# Crystals of four elements: screening for a target maximum zone-centre phonon frequency without LO shift

The task is to find which of 13 crystals of four elements has a maximum zone-centre phonon frequency without LO shift of 1006.84 cm⁻¹, within 20.00 cm⁻¹. The maximum zone-centre phonon frequency without LO shift is calculated for one candidate at a time with PBEsol in VASP.

From previous calculations, the following values of the mean nearest-neighbour distance are known for the candidates.

```
candidate   structure  mean nearest-neighbour distance (Å)
K2Ca2BrCl5       Cmmm                               2.8038
GaAuAsP          P3m1                               2.3808
CaLi3GaTe4      P-43m                               2.7271
YAlCO          P6_3mc                               1.9973
YSc2InN4         R-3m                               2.2842
In2BAsP2         P3m1                               2.2864
BaHf2SnO6        Pmm2                               2.1512
BaNb2PbO6      P4/mmm                               2.1945
HfSi2SnO8       I-4m2                               1.7134
Cd3TeSeS           Cm                               2.5949
K2NbVO6         Fm-3m                               2.0719
Ba2LaNbO6       Fm-3m                               2.2379
ZrTiSn2O6      P4/mmm                               2.1286
```

Among crystals of four elements, a larger mean nearest-neighbour distance has in earlier results mostly gone with a lower maximum zone-centre phonon frequency without LO shift, and the selection is made accordingly.

1. The search began with GaAuAsP. Its maximum zone-centre phonon frequency without LO shift came out as 334.48 cm⁻¹.
2. The result falls short of the target. The next candidate is therefore YAlCO, whose mean nearest-neighbour distance is smaller at 1.9973 Å. Its result was 773.29 cm⁻¹.
3. A linear estimate from the last two results placed the target at a mean nearest-neighbour distance of about 1.7932 Å. The nearest candidate left was HfSi2SnO8 (1.7134 Å), which gave 999.32 cm⁻¹.

This identifies the crystal in question, and no further candidates were examined.